For Ti3NbSi2Ge2 (Pmmm), the strain along [001] under uniaxial stress is varied until the transverse strain comes to 0.840 % within 0.080 %. Method: r2SCAN, program: GPAW. Runs are possible only at the following settings: -2, -1, +1 and +2 %.

A first run at −1 % gives 0.415 %.

Result so far: too low. It is known that a crystal that is stretched in one direction usually shrinks across it. Accordingly, −2 % was run next and gave 0.863 %.

The value is within the tolerance, and the search was stopped here, after two runs.

For exactly 0.840 %, interpolation between runs gives about −1.95 %.